The task is to find which of 13 crystals of space group P3m1 that contain nitrogen has a maximum zone-centre phonon frequency without LO shift of 731.5 cm⁻¹, within 20.0 cm⁻¹. We calculate the maximum zone-centre phonon frequency without LO shift one candidate at a time with PET-OMat-S in UPET 0.3.1.

We have the mean atomic mass for all candidates in advance, as listed here.

```
candidate  mean atomic mass (u)
NbVN2                        43
In2BN3                       47
ZrNb4AlN6                    48
ZrHf2MoN4                    75
NbW2C2N                      83
TaMoN                        97
CrWMo2N4                     60
Al2GaSbN4                    38
Zr2TiMoN4                    48
TiTa3N2                     103
MoSiN2                       38
TaWN                        126
ScGaInN3                     45
```

The choice draws on earlier results for crystals of space group P3m1 that contain nitrogen: where the mean atomic mass is higher, the maximum zone-centre phonon frequency without LO shift is mostly lower.

First, TiTa3N2 yields 561.5 cm⁻¹. Below target. Next comes NbW2C2N, with a lower mean atomic mass (83 u), and the result is 719.6 cm⁻¹. This crystal fits the target of 731.5 cm⁻¹, and the search stops here.